The 13 candidates are crystals that contain caesium, and the aim is a mean nearest-neighbour distance of 2.983 Å within 0.040 Å. Calculations use r2SCAN in VASP 6.6.1, one candidate per run.

The candidates, with their known mean atomic mass:

| candidate | mean atomic mass (u) |
|---|---|
| CsOs2O6 (Fd-3m) | 67.71 |
| Cs2O (Pnma) | 93.94 |
| CsS (P-62m) | 82.48 |
| CsAg2I2Br (Cmcm) | 113.73 |
| CsTlCl3 (cubic perovskite) | 88.73 |
| Cs3Mg3Br7Cl2 (C2/m) | 73.46 |
| Cs2GaAuI6 (P4/mmm) | 129.39 |
| CsKPbH6O6 (R3) | 32.08 |
| CsSbO3 (cubic perovskite) | 60.53 |
| CsCrCl3 (C2/m) | 58.25 |
| Cs4CdNi3F12 (R-3m) | 52.41 |
| Cs2NaLaBr6 (Fm-3m) | 90.71 |
| Cs2SnPCl (P-6m2) | 90.19 |

Earlier results for crystals that contain caesium show that those with a higher mean atomic mass mostly have a larger mean nearest-neighbour distance. This was used to guide the choice.

The search starts with CsS, for which a mean nearest-neighbour distance of 2.801 Å is obtained. Below target, so the next candidate has a higher mean atomic mass: Cs2NaLaBr6 at 90.71 u, giving 3.125 Å. A straight line through the last two results puts the target at a mean atomic mass of about 87.10 u. Of those left, CsTlCl3 comes nearest (88.73 u) and gives 2.983 Å. With this, a crystal matching the target of 2.983 Å is identified. The search ends here.